# Finding the biaxial strain in the (0001) plane that gives ZrTiMn2O6 (R3) a target volume per atom

At which biaxial strain in the (0001) plane does the volume per atom of ZrTiMn2O6 (R3) reach 11.73 Å³, within 0.03 Å³? We answer this with rigid-ion Morse calculations in LAMMPS 22 Jul 2025. We can only run the calculation at the following settings: 0, +1.2, +2.4 and +3.6 %.

The first run, at +2.4 %, gives 12.10 Å³.

The current value is too high, and since stretching a crystal usually gives it more volume, we choose 0 % for the next run. It yields 11.74 Å³.

Since this lies within the tolerance, we stop here.